**Pressure as a handle on the volume per atom of AsS (C2/c)**

Here's the question: at which pressure does the volume per atom of AsS (C2/c) reach 20.803 Å³, to within 0.200 Å³? We answer it with rev-vdW-DF2 calculations in Quantum ESPRESSO. Before guessing, remember that the setting can only be 0, 1.5, 3 and 4.5 GPa, because those are the runs we are able to do.

At 0 GPa, the first calculation comes out at 24.843 Å³.

Here is the reasoning. The value is too high, and pressure lowers the volume per atom. Following that, we pick 3 GPa and get 21.646 Å³.

Right direction, but not far enough yet. Next is 4.5 GPa, further along, with 20.809 Å³.

That is within the tolerance, so we stop.